### Which of the films with (110) faces that contain nitrogen has the wanted ionisation energy

Using GPAW with HSE06@PBE, the ionisation energy is calculated for one of 8 films with (110) faces that contain nitrogen after another, until one comes within 0.1 eV of 6.6 eV. All calculations start from structures that had already been relaxed with LDA.

The table below lists the band gap of each candidate, taken from earlier calculations.

```
candidate       crystal structure                     film  band gap (eV)
AlN(110)              zinc blende                   18.5 Å            4.2
Si6SbN5O3(110)                  –  14 Å, Sb at the surface            1.2
Si6AsN5O3(110)                  –  14 Å, As at the surface            1.5
LiSi2N3(110)               Cmc2_1                    9.1 Å            5.0
Si6PN5O3(110)                   –   14 Å, P at the surface            2.9
Si2N2O(110)                Cmc2_1                   18.7 Å            5.3
Al2Ga3N5(110)                   –   8 Å, Al at the surface            2.9
GaN(110)                        –   8 Å, Ga at the surface            2.9
```

As a guide, earlier results show that films with (110) faces that contain nitrogen with a larger band gap mostly have a higher ionisation energy. The first candidate is Si2N2O(110), and its ionisation energy comes out as 7.7 eV. Since the result is above the target, a crystal with a smaller band gap comes next. Si6PN5O3(110), at 2.9 eV, gives 6.4 eV. Since the result is below the target, a crystal with a larger band gap comes next. AlN(110), at 4.2 eV, gives 6.6 eV. So this is the crystal in question, and the search stops after three runs.